Among 12 crystals of three elements, we look for a minimum direct gap of 4.7 eV, to within 0.2 eV, running PBE in GPAW for one candidate after another. Before the calculations, each structure was relaxed with PBEsol. Already known for every candidate is its mean atomic mass, given here.

| candidate | structure | mean atomic mass (u) |
|---|---|---|
| Cd4SeS3 | Pm | 78.1 |
| NaCuO | I4/mmm | 34.2 |
| SrHfO3 | P4/mbm | 62.8 |
| RbMnSb | P4/nmm | 87.4 |
| HfWO5 | Pmn2_1 | 63.2 |
| CaSO4 | F-43m | 22.7 |
| Zn2Sn3O8 | C2/m | 47.3 |
| GaInN2 | R3m | 53.1 |
| YAl3N4 | C2/m | 28.2 |
| ZnSiO3 | R-3 | 28.3 |
| TaSbO5 | Pmc2_1 | 54.7 |
| Al3GaO6 | R-3 | 24.7 |

The choice is guided by earlier results for crystals of three elements: where the mean atomic mass is higher, the minimum direct gap is mostly smaller.

For RbMnSb, the first candidate, the minimum direct gap is 0.7 eV. Since the result falls short of the target, ZnSiO3 follows, with a lower mean atomic mass of 28.3 u, and yields 4.2 eV. That is too low, so a crystal with a lower mean atomic mass is next: CaSO4, whose mean atomic mass is 22.7 u. It gives 5.0 eV. Linear estimate: a mean atomic mass near 24.8 u. The closest remaining candidate is Al3GaO6 at 24.7 u, which yields 4.8 eV. That matches the target of 4.7 eV, so this is the crystal the search was looking for. Total: four runs.